### Biaxial strain in the (100) plane needed for a chosen volume per atom in MnFePt6 (P4/mmm)

We looked for the biaxial strain in the (100) plane at which the volume per atom of MnFePt6 (P4/mmm) comes to 14.639 Å³, allowing a tolerance of 0.008 Å³. Each run used PBEsol in the unnamed code. Bear in mind that we can only look at 0, +0.5, +1 and +1.5 %, since those are the settings for which runs can be done here.

A first calculation at 0 % yields 14.467 Å³.

The value so far is too low. Since stretching a crystal usually gives it more volume, the next setting to try is +0.5 %, which gives 14.518 Å³.

A straight line through the last two runs reaches the target at about +1.69 %. The nearest available setting is +1.5 %, which gives 14.635 Å³.

The run at +1.5 % gives 14.635 Å³, which lies within tolerance of the target, so the search stops after three runs.